# Screening crystals of space group Pm that contain silicon for a target bulk modulus

Among 16 crystals of space group Pm that contain silicon, I look for one whose bulk modulus is 160.3 GPa within 2.0 GPa. Each candidate gets its own PET-OMat-S calculation in UPET.

For each candidate, the volume per atom from earlier calculations is:

```
candidate     volume per atom (Å³)
ZrHfTiPdSi4                  16.23
HfNi3Si3Ge                   13.78
ZrHfV2Si4                    15.29
Ni3PtSi4                     12.97
Ni4Pd3Si                     12.63
HfTiV2Si4                    14.62
Zr2TiPtSi4                   16.29
Ni2PtIrSi3Ge                 13.87
SiGe3Sn6                     30.92
CoPd2PtSi4                   14.28
ZrHf2NiSi4                   16.30
CoNiRu6Si4                   12.73
NiPd2PtSiGe3                 15.63
Ti2Mo2Si3Ge                  15.30
Ti2Pt2Si3Ge                  15.83
Ti4CoPt3Si8                  15.29
```

In earlier results for crystals of space group Pm that contain silicon, the bulk modulus mostly went down when the volume per atom went up. This guides the search. For Ni4Pd3Si, the first candidate, the bulk modulus comes out as 178.0 GPa. Too high, so I move to a larger volume per atom and pick HfTiV2Si4 (14.62 Å³). The result is 156.8 GPa. From the last two results, a linear estimate puts the target at a volume per atom of about 14.29 Å³. Among the remaining crystals, CoPd2PtSi4 is closest with 14.28 Å³. It gives 159.9 GPa. The result lies within the tolerance, so this crystal is the one sought.